12 crystals that contain phosphorus are candidates. Target effective electron mass: 0.098 mₑ, within 0.010 mₑ. Each is calculated in turn with PBE in CP2K 2026.2. Earlier calculations give the band gap of each candidate:

| candidate | structure | band gap (eV) |
|---|---|---|
| ZnSnP2 | I-42d | 0.666 |
| Al2GaInAs3P | Pm | 0.805 |
| Al6Ga2As7P | Cm | 1.437 |
| AlGa2InP4 | Pm | 1.229 |
| Li2Zn2AsP | P-4m2 | 0.925 |
| Li4Zn4AsP3 | P-43m | 1.042 |
| AuAsP2O7 | C2 | 2.006 |
| Al2Ga2Sb3P | P-4m2 | 0.404 |
| AlIn2AsP2 | Cm | 0.761 |
| Al7GaAs4P4 | Pmm2 | 1.373 |
| Al2InSbP2 | I-4m2 | 0.838 |
| MgZnSi2P3N | P1 | 1.482 |

The choice is guided by earlier results for crystals that contain phosphorus: where the band gap is larger, the effective electron mass is mostly larger. ZnSnP2 first: 0.057 mₑ. The value lies below the target, and a candidate with a larger band gap is taken: AlIn2AsP2 (0.761 eV), which gives 0.069 mₑ. That is too low, so the next candidate has a larger band gap: Al2GaInAs3P, with 0.805 eV. It gives 0.070 mₑ. The result is too low, so Li2Zn2AsP follows, its band gap larger at 0.925 eV. Result 0.090 mₑ. It is within tolerance, so this is the crystal sought.